This entry determines the pressure at which LaCuO2 (R-3m) attains a mean nearest-neighbour distance of 1.9274 Å, within a tolerance of 0.0030 Å. The calculations use r2SCAN and were run in VASP. The available settings are restricted to 0, 4, 8 and 16 GPa, and no intermediate values can be computed.

Starting at 0 GPa, one obtains 1.9636 Å. At this stage the result is too high. It is known that pressure usually brings the atoms closer together, and the search therefore moves to 4 GPa, where the value is 1.9453 Å. A linear estimate from the last two results places the target near 7.9 GPa. The run is therefore made at 8 GPa, the closest setting available, and yields 1.9293 Å. The result is thus close enough to the target, and the search is complete after three runs.